There are 11 films with (010) faces. We need one with an electron affinity of 3.526 eV within 0.100 eV. Each candidate is run separately with PBE in Quantum ESPRESSO 7.5. Earlier calculations give the band gap of each candidate:

| candidate | crystal structure | film | band gap (eV) |
|---|---|---|---|
| K2TaAgS4(010) | Fddd | 16.9 Å | 1.8 |
| La2MgTiO6(010) | P2_1/c | 8.5 Å | 3.0 |
| SrMgF4(010) | Cmc2_1 | 14.7 Å | 6.3 |
| Y3Sc2InN6(010) | – | 7 Å, Y at the surface | 0.8 |
| Ga4InSb2As3(010) | Imm2 | 8.5 Å | 0.4 |
| Li3Zn2SbO6(010) | C2/m | 4.6 Å | 2.1 |
| Zn4SeS3(010) | Cm | 9.8 Å | 2.2 |
| Cs4RbF5(010) | C2/m | 8.5 Å | 4.3 |
| TiSiO4(010) | Cmmm | 12.7 Å | 1.2 |
| ZnCdHgS3(010) | Cm | 8.1 Å | 1.4 |
| Ga4SbAs2P(010) | Cm | 10.3 Å | 0.8 |

For films with (010) faces, earlier results show a trend: those with a larger band gap mostly have a smaller electron affinity. The search uses this.

First candidate: TiSiO4(010). Its electron affinity is 6.485 eV. The result is above target. We move to a larger band gap and pick Cs4RbF5(010) (4.3 eV). Result: 0.857 eV. The last two results, on a straight line, point to a band gap of about 2.8 eV. La2MgTiO6(010) (3.0 eV) is nearest and gives 2.692 eV. Linear estimate from the last two results: band gap near 2.4 eV. Closest remaining candidate: Zn4SeS3(010), at 2.2 eV. Result: 3.785 eV. The search ends here without a match. The expected band gap lies between 2.2 eV and 3.0 eV. This follows from the data collected and the rule used to pick candidates. The untried candidates all lie outside this range. Zn4SeS3(010) came closest, with 3.785 eV.